### Finding a crystal with a chosen electron affinity among sheets that contain iodine

The task is to pick from 9 sheets that contain iodine the one whose electron affinity comes within 0.07 eV of 2.64 eV. Calculations with HSE06@PBE in GPAW 26.7.0 are run for one candidate at a time. The calculations were done on structures relaxed beforehand with a separate method, rev-vdW-DF2. Earlier calculations give the band gap of each candidate, as listed in the table below.

| candidate | form | band gap (eV) |
|---|---|---|
| GeI2 | 3 layers | 2.7 |
| LiAgReI6 | single layer | 1.8 |
| PbIF | single layer | 3.1 |
| PbI2 | single layer | 3.3 |
| TlAuI4 | 2 layers | 0.9 |
| Ge2IN | 2 layers | 1.3 |
| TlI | 2 layers | 2.9 |
| GeSnPI | single layer | 1.5 |
| InI | 2 layers | 2.2 |

Earlier results for sheets that contain iodine show that band gap and electron affinity mostly move in opposite directions, so that a larger band gap tends to go with a smaller value of electron affinity. We use this to guide the choice among the candidates.

1. First we calculate Ge2IN and obtain an electron affinity of 4.07 eV.
2. The value lies above the target, so the next candidate should have a larger band gap. We take TlI, with 2.9 eV, and obtain 2.64 eV.

This time we obtain 2.64 eV for TlI, which meets the target after two runs.